Picking a candidate from crystals that contain carbon with a given lattice thermal conductivity at 300 K

We have 11 crystals that contain carbon and want the one whose lattice thermal conductivity at 300 K is 114.01 W/(m K), give or take 9.00 W/(m K). Each candidate is calculated separately with PBEsol in VASP.

Earlier calculations give the following transverse speeds of sound for the candidates:

| candidate | structure | transverse speed of sound (km/s) |
|---|---|---|
| Si7PbC8 | F-43m | 5.75 |
| GeSiC2 | P-4m2 | 5.99 |
| LiAlC2O6 | R-3 | 4.31 |
| CdCN2 | R-3m | 2.24 |
| ZnCO3 | R-3c | 3.52 |
| GePbC2 | P-4m2 | 3.30 |
| TiC | zinc blende | 2.95 |
| Si7SnC8 | F-43m | 6.48 |
| Si7GeC8 | F-43m | 7.10 |
| SiC3 | P-4m2 | 8.88 |
| CaMgC2O6 | R-3 | 3.99 |

Looking at earlier results for crystals that contain carbon, the ones with a higher transverse speed of sound mostly show a higher lattice thermal conductivity at 300 K, so the transverse speed of sound serves as a guide in the choice.

The first candidate is Si7SnC8, and its lattice thermal conductivity at 300 K comes out at 149.62 W/(m K). To bring the value down, the next candidate needs a lower transverse speed of sound. That is Si7PbC8, with 5.75 km/s, which gives 117.65 W/(m K). So this crystal is the one, found after two runs.